What pressure puts the mean nearest-neighbour distance of Al4CuRh (P4/mmm) at 2.504 Å? Within 0.004 Å is good enough. We try settings one by one with PBEsol in GPAW. The choices are 0, 2.5, 5 and 10 GPa. Those are the only settings we can run.

At 0 GPa, the result is 2.526 Å. That's our starting point. The last value was too high. We know pressure usually brings the atoms closer together. That tells us the side to search. 5 GPa is next, and it gives 2.487 Å. A linear estimate from the last two runs says about 2.8 GPa. Closest available is 2.5 GPa. It gives 2.505 Å. That is within the tolerance. We stop here.